Which of the crystals that contain aluminium has the wanted formation energy

Question: which of 10 crystals that contain aluminium has a formation energy of -0.793 eV/atom, within 0.040 eV/atom? We calculate the formation energy with optPBE-vdW in VASP, one candidate at a time.

From earlier calculations, the volume per atom of each candidate is already known:

| candidate | structure | volume per atom (Å³) |
|---|---|---|
| YAl2Cu3O6 | C2/m | 11.92 |
| NaAlTe2 | I-42d | 34.54 |
| TiAlN2 | R-3m | 9.13 |
| Al3CoNiRu | P3m1 | 12.52 |
| Al5InAs6 | C222 | 24.64 |
| LiAlS2 | I-42d | 20.08 |
| ZnAlSeN | R3m | 16.17 |
| AlWS4 | Cmmm | 19.48 |
| Zn2AlAgTe4 | I-42m | 30.88 |
| Al3NiIrRu | P3m1 | 13.26 |

For crystals that contain aluminium, earlier results point one way: a larger volume per atom mostly comes with a higher formation energy. The choice of candidate follows this.

1. The first crystal calculated is TiAlN2. Result: -1.518 eV/atom.
2. The value falls short. A larger volume per atom should help, so AlWS4, at 19.48 Å³. It gives -0.721 eV/atom.
3. Above target. Next is ZnAlSeN, with a smaller volume per atom of 16.17 Å³. Result: -0.648 eV/atom.
4. The rule of thumb fails for ZnAlSeN: its result moves away from the target. The volume per atom is not the whole story, and we keep going. Since that is too high, we pick a crystal with a smaller volume per atom, namely Al3NiIrRu at 13.26 Å³. It gives -0.777 eV/atom.

So this is the crystal we were looking for.